Which of 15 crystals that contain tin has an effective electron mass of 0.212 mₑ, within 0.020 mₑ? The effective electron mass is calculated for one candidate at a time with PBEsol in the unnamed code. Each candidate's band gap is known from earlier calculations. The values are:

| candidate | structure | band gap (eV) |
|---|---|---|
| Ba2SnO4 | Pnma | 2.885 |
| GeSnO4 | P6_3 | 2.469 |
| Mg2SnS3 | P-3m1 | 0.949 |
| In4SiSnO10 | Amm2 | 1.275 |
| Si2SnCO8 | P3m1 | 2.671 |
| Mg5SnO6 | Cm | 1.804 |
| SiGe4SnN8 | R3m | 1.506 |
| Si2Ge3SnN8 | Pm | 2.148 |
| GeSn3O8 | P-4m2 | 0.957 |
| Cs4Sn4BrCl11 | Pm | 2.943 |
| SnSiO4 | Pnc2 | 2.443 |
| Mg2SiSnN4 | I-4 | 2.095 |
| TiSnPb2O6 | P4mm | 2.234 |
| MgSnO3 | R-3 | 2.737 |
| MgSnAsP | I2_12_12_1 | 0.863 |

The choice is guided by earlier results for crystals that contain tin. In these, the crystals with a larger band gap mostly also have a larger effective electron mass. First, GeSnO4 is calculated. The result is an effective electron mass of 0.444 mₑ. Too high. Following the rule of thumb, we pick Mg5SnO6, with a smaller band gap of 1.804 eV. The result is 0.582 mₑ. Mg5SnO6 gives a result further from the target, although the rule of thumb suggested otherwise. Other factors besides the band gap play a role. The search continues. To lower the result, we choose a smaller band gap. The candidate MgSnAsP (0.863 eV) gives 0.086 mₑ. Linear estimate from the last two results: band gap about 1.102 eV. The nearest remaining candidate, GeSn3O8 at 0.957 eV, gives 0.220 mₑ. The result lies within the tolerance around the target, which makes this crystal the answer to the search.